# Tuning the film height of VSn2Se6 (single layer) by biaxial strain in its plane

I sought the biaxial strain in its plane at which the film height of VSn2Se6 (single layer) comes to 3.21 Å with a tolerance of 0.01 Å, running PBE calculations in GPAW at several settings. The available data are limited to the settings 0, +0.75, +1.5 and +3 %.

At 0 %, the starting point, the result is 3.29 Å. I began at one end of the range of settings, and the result there was too high. All remaining candidates lie on the opposite side, so the second run uses +0.75 %. It gives 3.27 Å. The straight line through the previous two results meets the target near +3.00 %. I chose +3 % as the closest setting and obtained 3.21 Å. With this result inside the tolerance, no further runs are needed. The search took three runs.